# Search among crystals that contain phosphorus for a target band gap

To identify which of 12 crystals that contain phosphorus had a band gap of 1.353 eV within 0.050 eV, the candidates were calculated individually with HSE06@PBE in GPAW. Structural relaxation had been carried out separately, with r2SCAN, prior to these calculations. The mean atomic mass of each candidate was already known and is listed in the following table.

| candidate | mean atomic mass (u) |
|---|---|
| GaIn5P6 (P3m1) | 69.1 |
| Al8In2SbAs4P5 (Cm) | 51.1 |
| BeCdSn2P4 (I-4) | 60.3 |
| Al4AsP3 (R3m) | 34.5 |
| Al5GaP6 (Cm) | 32.5 |
| Ga4In2Sb3AsP2 (P1) | 84.2 |
| Cd2PI (P3m1) | 95.7 |
| MgGeAsP (P-4) | 50.7 |
| In4AsP3 (Cm) | 78.4 |
| Ga3InAsP3 (Cm) | 61.5 |
| Al2GaAs2P (Imm2) | 50.8 |
| B5As2P3 (C2) | 29.7 |

Among crystals that contain phosphorus, a higher mean atomic mass had been found mostly to go with a smaller band gap in earlier results. The search made use of this trend.

1. In4AsP3 was calculated first, and its band gap was found to be 1.020 eV.
2. Being too low, the result led to the choice of Ga3InAsP3, a crystal with a lower mean atomic mass of 61.5 u, which yielded 1.736 eV.
3. A straight line through the last two results put the target at a mean atomic mass of about 70.5 u. Of the candidates left, GaIn5P6 came nearest, at 69.1 u, and it gave 1.158 eV.

The search, which comprised three runs in total, did not produce the wanted crystal. Its guiding rule and the results obtained up to that point required a mean atomic mass from 61.5 u to 69.1 u, and no remaining candidate met this condition. The nearest result, 1.158 eV, belonged to GaIn5P6.